Among 9 crystals of three elements, we look for a transverse speed of sound of 3.6 km/s, within 0.1 km/s. The transverse speed of sound of each candidate is calculated in turn, with PET-MAD-S 1.6 in UPET.

From earlier calculations we already know the mean nearest-neighbour distance of every candidate. These values are collected in the following table.

| candidate | structure | mean nearest-neighbour distance (Å) |
|---|---|---|
| Ga3P2N | P3m1 | 2.155 |
| Rb4SnS4 | P-43m | 2.832 |
| CaLa3Sn2 | P-3m1 | 3.315 |
| Ca2AuN | R3m | 2.596 |
| Ga2InN3 | P3m1 | 1.970 |
| Hf2Ta3C5 | I4/mmm | 2.238 |
| ZrPtGe2 | Pmn2_1 | 2.577 |
| Ru3WO8 | P2/m | 1.931 |
| MgZn4O5 | I-4m2 | 1.970 |

Earlier results for crystals of three elements show that those with a larger mean nearest-neighbour distance mostly have a lower transverse speed of sound. We use this to guide the choice. Our first calculation is for CaLa3Sn2, with a result of 1.8 km/s. Since we are below the target, we move to a smaller mean nearest-neighbour distance. The candidate is Hf2Ta3C5 (2.238 Å), and it gives 3.3 km/s. The result is below the target, so the next candidate should have a smaller mean nearest-neighbour distance. We take Ga2InN3, whose mean nearest-neighbour distance is 1.970 Å, and get 3.6 km/s. This crystal is the one we were looking for, since its result lies within the tolerance of the target.